Which of 10 crystals that contain cobalt has a maximum instantaneous d-shell moment of 1.496 μB, within 0.020 μB? We compute the maximum instantaneous d-shell moment one candidate at a time with PBEsol+DMFT in w2dynamics. All crystal structures had been relaxed with r2SCAN before these calculations. The DMFT results are for the paramagnetic state at 600 K.

Earlier calculations give the maximum lasting d-shell moment of each candidate:

```
candidate      structure  max. lasting moment of a d shell (μB)
CoNi2RuSi8          R-3m                                   0.03
Ga2CoIr           P4/mmm                                   0.34
In2Co6CN           Fm-3m                                   0.50
Co2B                Fddd                                   0.46
TiCo2Ge          Heusler                                   0.49
Ga4CoIr3           Im-3m                                   0.41
LaFeCo              Imma                                   1.96
CoPtSi      half-Heusler                                   0.17
CoCu3         Cu3Au type                                   1.49
CoSi                Pnma                                   0.19
```

Earlier results for crystals that contain cobalt show that those with a larger maximum lasting d-shell moment mostly have a larger maximum instantaneous d-shell moment, which guides the choice.

For CoSi, the first candidate, the result is 1.337 μB.

Below the target, hence TiCo2Ge next, whose maximum lasting d-shell moment of 0.49 μB is larger. Result: 1.435 μB.

The last two results, joined by a straight line, suggest a maximum lasting d-shell moment of roughly 0.68 μB. The remaining candidate nearest to it, In2Co6CN at 0.50 μB, yields 1.492 μB.

The target, 1.496 μB, is met within tolerance, so the search ends with this crystal after three runs.